This section searches 12 crystals with the rutile structure for a lattice parameter a of 6.5642 Å, within 0.0900 Å. Calculations are done individually with VASP 6.6.1, using r2SCAN.

The table below gives the mean atomic mass for each candidate.

```
candidate	mean atomic mass (u)
Mo2N	68.6
RuSn2	112.8
CaBr2	66.6
CaCl2	37.0
CdF2	50.1
CaF2	26.0
Hf2N	123.7
CaI2	98.0
CaC2	21.4
MgH2	8.8
MoO2	42.6
MoSe2	84.6
```

In earlier results for crystals with the rutile structure, mean atomic mass and lattice parameter a mostly increase together. Candidates are chosen accordingly.

The first candidate is CaCl2. Its lattice parameter a comes out as 6.4058 Å. Below target. Next is MoO2, with a higher mean atomic mass (42.6 u). Result: 4.6382 Å. For MoO2, the value shifted in the wrong direction. The mean atomic mass therefore does not determine the result alone, and further candidates are needed. Since the value is below the target, RuSn2 is chosen next for its higher mean atomic mass of 112.8 u. It yields 6.5769 Å. The result matches the target, which identifies this crystal as the one sought and ends the search.